### Finding the pressure that gives ZrHfO4 (R-3m) a chosen volume per atom

The aim is to find the pressure at which the volume per atom of ZrHfO4 (R-3m) reaches 10.57 Å³, within 0.02 Å³. Calculations with PBEsol in Quantum ESPRESSO answer this. Only the settings 0, 2, 4, 6 and 8 GPa are accessible in the calculations.

The search begins at 0 GPa, which gives 10.74 Å³.

The last result was too high. The correction follows from the fact that pressure lowers the volume per atom. The next run was made at 2 GPa. This gave 10.66 Å³.

The last two runs suggest, by a linear estimate, a setting of about 4.2 GPa. The closest available one is 4 GPa. It gives 10.58 Å³.

This value is within the tolerance. The search ends after three runs.